The question here is which pressure brings the lattice parameter a of Ni3Ag3Sn2 (P4mm) to 3.9584 Å, within 0.0030 Å. We answer it with MACE-MPA-0 calculations in MACE. Results can be obtained for 0, 2, 4 and 6 GPa and nothing in between.

The first run, at 0 GPa, gives 4.0163 Å. With the current value too high, we can use a simple physical fact. Pressure usually shortens the lattice parameters. Following this, the search moves to 4 GPa and obtains 3.9747 Å. A straight line through the last two runs reaches the target at about 5.6 GPa. The nearest available setting is 6 GPa, which gives 3.9583 Å. With this result inside the tolerance, the search is complete after three runs.